To find which of 10 single layers reaches an effective electron mass of 0.44 mₑ (within 0.02 mₑ), I calculated candidates one after the other using GLLB-SC in GPAW. Relaxation of the structures was done earlier, with PBE. I have listed the minimum direct gap for every candidate below, as known from earlier calculations.

```
candidate	minimum direct gap (eV)
CaZnH4O4	7.015
HfSeS	2.574
YInS2Cl2	5.019
In2NCl	1.685
Mg2SnSe6S	2.863
ZnCdBr4	5.431
SnSeS	2.218
BiSbTe3	1.665
GeSeS	1.048
InGe2SbS5	1.428
```

The guide here was a trend from earlier results for single layers, in which a larger minimum direct gap mostly comes with a larger effective electron mass. InGe2SbS5 came first and gave 0.24 mₑ. That is too low, so the next candidate needed a larger minimum direct gap: Mg2SnSe6S, with 2.863 eV. It gave 0.62 mₑ. Going by a straight line through the last two results, a minimum direct gap of about 2.183 eV should hit the target. That made SnSeS, with 2.218 eV, the next choice, and it gave 0.37 mₑ. The last two results, joined by a straight line, point to a minimum direct gap of about 2.399 eV. Among those left, HfSeS is closest with 2.574 eV. Its result was 0.43 mₑ. This one fits, and the search ended after four runs.